The aim is to find, among 10 crystals that contain aluminium, a crystal whose formation energy is -0.773 eV/atom within 0.040 eV/atom. We use PBEsol in VASP and calculate one candidate at a time.

Earlier calculations give the volume per atom for every candidate, as listed here.

| candidate | volume per atom (Å³) |
|---|---|
| Zr5Al2C3 (R-3m) | 16.197 |
| Ca2NbAlO6 (P4/mmm) | 11.476 |
| AlCuSO (R3m) | 12.276 |
| AlSbP2 (R3m) | 25.347 |
| Al2Sn (P6_222) | 20.086 |
| AlGaInAs2P (Pm) | 23.609 |
| Al4As3P (Amm2) | 22.277 |
| Al2CoNi (Pmma) | 11.506 |
| Al3As2P (Imm2) | 22.063 |
| Al3GaSb3As (Cm) | 27.505 |

Earlier work on crystals that contain aluminium shows that their formation energies mostly grow with their volumes per atom, so the volume per atom of a candidate is a fair guide to its formation energy.

The first candidate is AlCuSO, and its formation energy comes out as -1.098 eV/atom. This is too low, so we go to a crystal with a larger volume per atom: Zr5Al2C3, whose volume per atom is 16.197 Å³. It gives -0.773 eV/atom. This crystal meets the target of -0.773 eV/atom, so the search stops after two runs.